Calculations with HSE06 in the unnamed code are used to find, among 12 crystals that contain carbon, one whose minimum direct gap is 3.189 eV within 0.200 eV. Candidates are taken one at a time. All crystal structures were relaxed beforehand with r2SCAN+rVV10.

The search is guided by the mean atomic mass, known for all candidates and given below.

| candidate | mean atomic mass (u) |
|---|---|
| CO2 (rutile) | 14.7 |
| CO2 (Pbcn) | 14.7 |
| HCCl2 (P2_1/c) | 21.0 |
| CO2 (Cmce) | 14.7 |
| Se2C (Pa-3) | 56.7 |
| Te2C (rutile) | 89.1 |
| CuCNO (Cm) | 26.4 |
| Se2C (Pna2_1) | 56.7 |
| CS2 (rutile) | 25.4 |
| NaCNO (Cm) | 16.3 |
| ZnH6C2 (P2_1/c) | 10.6 |
| AgCNO (Cm) | 37.5 |

In earlier results for crystals that contain carbon, a smaller minimum direct gap was mostly found where the mean atomic mass was higher. This relation, limited to crystals that contain carbon, is used to select candidates.

Beginning with CO2 (rutile), the result is 8.953 eV. The result is above the target, which points to a crystal with a higher mean atomic mass. Se2C (Pa-3), whose mean atomic mass is 56.7 u, gives 3.256 eV. The crystal sought has therefore been found, after two runs.